Goal: a mean nearest-neighbour distance of 2.635 Å (tolerance 0.020 Å) among 11 crystals of space group Pmmm. Method: PBE in SIESTA, one candidate per run.

For every candidate, the mean atomic mass was known beforehand. It is listed below.

```
candidate   mean atomic mass (u)
HfTi3O8                     37.5
CaFeSO                      36.0
LiLaGeP2                    56.1
FeCoNiPd                    70.0
Ti3TaSi4                    54.6
NiCuIrMo                   102.6
KNaTaNbO6                   43.2
FeNiAuPt                   126.6
Fe2NiPt                     91.4
SrCaTiNbO6                  36.4
Al4NiCu2Ir                  60.7
```

For crystals of space group Pmmm, earlier results show that a higher mean atomic mass mostly goes with a larger mean nearest-neighbour distance, and I choose the next candidate on that basis. My first calculation was for KNaTaNbO6. It gave 2.166 Å. The result is below the target. Next came NiCuIrMo, with a higher mean atomic mass of 102.6 u, which gave 2.623 Å. This is the crystal the search was meant to find, and no further candidates need checking.